For Zr2SiGeO8 (I-4), we searched for the strain along [001] under uniaxial stress yielding a minimum direct gap of 4.174 eV within 0.008 eV, with each run calculated at the PBE level in CP2K 2026.2. All calculations were carried out on structures that had been relaxed beforehand using PBEsol. Runs can be carried out only at -3.6, -2.4, -1.2 and 0 %, with no intermediate settings.

The search starts at 0 % with a result of 4.274 eV. With the first run placed at one end of the range of settings and its result too high, all remaining candidates lie on a single side. Among them, -2.4 % comes next, and it gives 4.176 eV. This agrees with the target of 4.174 eV within the tolerance, and the search therefore ends here.